Calculations with HSE06 in VASP are used, one candidate at a time, to find which of 13 crystals that contain phosphorus has a minimum direct gap of 0.679 eV to within 0.050 eV. The crystal structures had been relaxed beforehand with r2SCAN.

The following table gives the known mean atomic mass of every candidate.

```
candidate,structure,mean atomic mass (u)
AlGa2InP4,Amm2,51
In3AsP2,Imm2,80
B7Sb3P4,R3m,40
In3SbP2,Imm2,88
B5As4P,R3m,38
In2AsP,Pm,84
Al4AsP3,Amm2,34
Al2InSbP2,Imm2,59
B6Sb5P,P31m,59
MgGeP2,P-4m2,40
Al2In4As5P,P3m1,77
Al2In3As3P2,R3m,69
LaCdPO,R-3m,75
```

The choice of the next candidate draws on earlier results for crystals that contain phosphorus: there, a higher mean atomic mass mostly accompanies a smaller minimum direct gap.

1. A first calculation for Al2InSbP2 yields 0.868 eV.
2. With the value too high, Al2In3As3P2 follows, having a higher mean atomic mass of 69 u. It gives 1.444 eV.
3. Contrary to expectation, the value for Al2In3As3P2 moves away from the target. Clearly mean atomic mass is not the only factor, and the search continues. Since the value is too high, a crystal with a higher mean atomic mass is chosen next. This is In3SbP2, with 88 u, and it gives 0.679 eV.

With this result inside the tolerance, the search among crystals ends after three runs.